For Pb4TeSe2S (Pmm2), we search for the biaxial strain in the (001) plane that brings the minimum direct gap to 0.32 eV. A result within 0.03 eV counts as a match. The method is rev-vdW-DF2, and the program is VASP. Only the following settings are possible for the runs: -4.5, -3, -1.5 and 0 %.

The first run is at 0 %. It gives 0.15 eV. The search started at one end of the range, and the result was too low. That leaves only the settings on one side. I chose -1.5 % for the next run. The result was 0.34 eV. So the target of 0.32 eV is met within the tolerance. It took two runs.